### Selection of crystals that contain magnesium by basal-plane lattice thermal conductivity at 300 K

This entry searches 10 crystals that contain magnesium for a basal-plane lattice thermal conductivity at 300 K of 18 W/(m K), within 1 W/(m K). Each candidate is calculated in turn with PET-OMat-S in UPET. The transverse speeds of sound of the candidates come from earlier calculations. They are as follows.

```
candidate    structure  transverse speed of sound (km/s)
Mg2ZnCdS4         P3m1                               2.5
CsMg4P3         P4/mmm                               2.7
MgCd5Te4Se2       P3m1                               1.6
MgGeN2            R-3m                               5.1
MgCdHgSe3         P3m1                               1.7
LiMgSb          P6_3mc                               2.2
Mg2ZnCdO4         R-3m                               3.6
Mg2SeS           P-4m2                               2.5
MgZn5Se2S4        P3m1                               2.6
Mg2ZnCdSe4        P3m1                               2.0
```

Earlier results for crystals that contain magnesium show that a higher transverse speed of sound mostly goes with a higher basal-plane lattice thermal conductivity at 300 K. This guides the choice of candidates.

The search starts with LiMgSb. The result is 3 W/(m K).

The result is below the target. The next candidate should have a higher transverse speed of sound. MgGeN2, at 5.1 km/s, gives 18 W/(m K).

This crystal is the match. The search took two runs.